## Searching crystals with the Heusler structure for a wanted effective hole mass

To find which of 11 crystals with the Heusler structure has an effective hole mass of 0.174 mₑ within 0.030 mₑ, we run PBEsol calculations in VASP 6.6.1, one candidate at a time.

The band gap of every candidate is already known from earlier calculations. The table below collects these values.

| candidate | band gap (eV) |
|---|---|
| Ba2AuP | 0.6 |
| NaLi2P | 1.4 |
| Cs2HgSe | 1.7 |
| KNa2As | 0.5 |
| CsNa2As | 0.6 |
| Cs2HgS | 1.7 |
| NaLi2As | 1.1 |
| NaLi2Sb | 0.7 |
| NaLi2Bi | 0.4 |
| CsNa2P | 0.9 |
| KNa2P | 1.0 |

Earlier results for crystals with the Heusler structure show that those with a larger band gap mostly have a larger effective hole mass, which helps guide the choice here.

The first candidate is Ba2AuP, with an effective hole mass of 0.214 mₑ. Since the result is above the target, the next candidate should have a smaller band gap. We pick KNa2As (0.5 eV), which gives 0.184 mₑ. This is the crystal we were looking for, so the search stops here.